The aim was to find, among 9 crystals of space group R3 that contain oxygen, a crystal with a band gap of 4.619 eV within 0.090 eV. Calculations used PBEsol0 in VASP, one candidate after another. Structural relaxation had been done with PBE before these calculations.

The table lists the mean atomic mass of each candidate, which was already known.

```
candidate	mean atomic mass (u)
Mg2SiGeO6	25
ScAl2BiO6	40
Li2TaNbO6	38
LaAl2BiO6	50
Li2WSnO6	41
Li2HfWO6	47
Li2ZrWO6	38
AlFeBiAsO6	46
Mg2HfSiO6	35
```

Earlier results for crystals of space group R3 that contain oxygen show that those with a higher mean atomic mass mostly have a smaller band gap. We used this to guide the choice.

We began with Li2ZrWO6, which gives 5.135 eV.

The value is too high. The next candidate, Li2WSnO6, has a higher mean atomic mass of 41 u and gives 4.632 eV.

This is the crystal that was sought.